# Which of the elemental crystals has the wanted maximum zone-centre phonon frequency without LO shift

This entry records a search among 11 elemental crystals for a maximum zone-centre phonon frequency without LO shift of 161 cm⁻¹, within 20 cm⁻¹. I run r2SCAN in VASP 6.6.1 for one candidate at a time.

For reference, here is the mean nearest-neighbour distance of every candidate from earlier calculations.

| candidate | mean nearest-neighbour distance (Å) |
|---|---|
| Ru (P6_3/mmc) | 2.67 |
| Pb (diamond) | 3.01 |
| Si (I4_1/amd) | 2.50 |
| Sn (Ia-3) | 2.84 |
| Ge (Ia-3) | 2.43 |
| Au (R-3m) | 2.89 |
| Si (C2/m) | 2.34 |
| B (R-3m) | 1.72 |
| Pd (hcp) | 2.74 |
| Y (hcp) | 3.55 |
| Te (R-3) | 2.84 |

In earlier results for elemental crystals, the mean nearest-neighbour distance and the maximum zone-centre phonon frequency without LO shift mostly move in opposite directions, with a larger mean nearest-neighbour distance usually meaning a lower maximum zone-centre phonon frequency without LO shift. This guides my choice.

The first candidate is Au, and its maximum zone-centre phonon frequency without LO shift comes out as 117 cm⁻¹. To bring the value up I go to a smaller mean nearest-neighbour distance: Sn at 2.84 Å gives 172 cm⁻¹. The result is close enough to 161 cm⁻¹, which makes this the crystal I was after.